**Screening crystals that contain iron for a target net spin moment per atom**

Among 15 crystals that contain iron, we want one with a net spin moment per atom of 1.883 μB, accepting a deviation of up to 0.060 μB. The candidates are run one by one with PBEsol in GPAW. We did not relax the structures with the same method. They had been relaxed with PBE before these calculations. For each candidate, the density of states near the Fermi level is known from previous calculations, as listed below.

| candidate | structure | DOS within 0.2 eV of the Fermi level (states/eV per atom) |
|---|---|---|
| FeCo2Ni4Pt | P4mm | 0.99 |
| FeCo3 | P4/mmm | 1.08 |
| MnFePt6 | P4/mmm | 0.84 |
| ZrFePb2O6 | Fm-3m | 0.37 |
| Fe3Co3Pt2 | P-4m2 | 1.00 |
| FeCo2SnC | P4/mmm | 0.79 |
| TiFe2Pd | P4mm | 0.82 |
| Fe2CoNi | Cmmm | 0.93 |
| FeNi | P4/mmm | 0.65 |
| ZnFe3N | Pm-3m | 0.93 |
| ZrFe2 | cubic Laves | 0.77 |
| Mn3FeSb4 | P2/m | 0.88 |
| Fe2Co7Ni | P3m1 | 1.02 |
| MgFeB4 | P6/mmm | 0.46 |
| Fe2Pt | CdI2 type | 1.07 |

For crystals that contain iron, previous results suggest that the density of states near the Fermi level and the net spin moment per atom tend to rise together: a higher density of states near the Fermi level mostly means a larger net spin moment per atom. The search makes use of this.

For the first candidate, MnFePt6, the result is 1.085 μB. The result is below the target, which points to a crystal with a higher density of states near the Fermi level. Next is FeCo3 (1.08 states/eV per atom), giving 1.871 μB. With this value inside the tolerance, the search is complete and this crystal is the answer.